For ZnO (wurtzite), the biaxial strain in the (0001) plane is varied until the isotopically pure lattice thermal conductivity at 300 K comes to 51.30 W/(m K), within 0.20 W/(m K). The calculations use PBEsol in Quantum ESPRESSO. Runs are possible at 0, +0.75, +1.5 and +2.25 % only.

The first run, at +1.5 %, gives 49.91 W/(m K). This is under the target. A second point is needed to see which way to move, so the next run is at +0.75 %: 51.41 W/(m K). That meets the target of 51.30 W/(m K). Search complete. An interpolation between the runs gives about +0.805 % for exactly 51.30 W/(m K).